The question addressed here is at which thickness of a film with (100) faces the band gap of Al2CuAgTe4 (I-42m) comes to 0.58 eV, allowing a deviation of 0.01 eV. Calculations with N12, run in VASP, are used to answer it. The geometries come from an earlier relaxation with HSE06 and were kept as they were for the present calculations. The settings available for runs are 6.1, 9.1, 12.1 and 15.2 Å, and each run uses exactly one of them.

At 9.1 Å, the starting point, the calculation yields 0.71 eV. This is too high, and a single run does not show which way to move, so a second run is made at 15.2 Å, which gives 0.58 eV. The result falls within the tolerance around the target 0.58 eV, which ended the search after two runs.